**Step by step: screening crystals that contain sulfur for their band gap**

The task is to pick, from 11 crystals that contain sulfur, the one whose band gap is 0.873 eV within 0.100 eV. We work through the candidates one by one, using HSE06@PBE in GPAW 26.7.0. Before these calculations, the crystal structures had been relaxed with a different method, PBEsol.

Each candidate's mean atomic mass is known in advance and appears in the table.

| candidate | structure | mean atomic mass (u) |
|---|---|---|
| Pb2TeS5 | C2/c | 88 |
| Cs2ZnS2O6 | R-3m | 45 |
| InAuS3 | C2/c | 82 |
| Mg3TeS2 | P31m | 44 |
| Pt4TeS3 | I-42m | 126 |
| Mg6TeSeS4 | R3 | 40 |
| NaBiS2 | Cccm | 74 |
| Zn2Pb2SeS3 | P3m1 | 90 |
| Rb2S | antifluorite | 68 |
| Li2Ga2S3O | Pc | 33 |
| MgAlGa3CdS8 | R3m | 45 |

For crystals that contain sulfur, earlier results suggest that a higher mean atomic mass usually goes with a smaller band gap. This helps us decide which candidate to try.

The first candidate is Mg3TeS2, and its band gap comes out as 3.108 eV. We are above the target, so we go to Pb2TeS5, whose mean atomic mass of 88 u is higher. This gives 0.891 eV. This lies within the tolerance, so the search ends with this crystal.